Which thickness of a hydrogen-capped film with (10-10) faces gives Ge3Sn (P-3m1) an ionisation energy of 4.27 eV, within 0.03 eV? Calculations with PBEsol in VASP 6.6.1 will tell us. Here the choice is fixed in advance: a run is possible at 3.6, 7.2, 10.8 and 14.4 Å and at no other setting.

At 3.6 Å, the first calculation comes out at 4.73 eV.

Look at where we started: an end of the range, and the value was already too high. Only one direction is left, so we go to 10.8 Å, which gives 4.27 eV.

Close enough to 4.27 eV, and the search ends after two runs.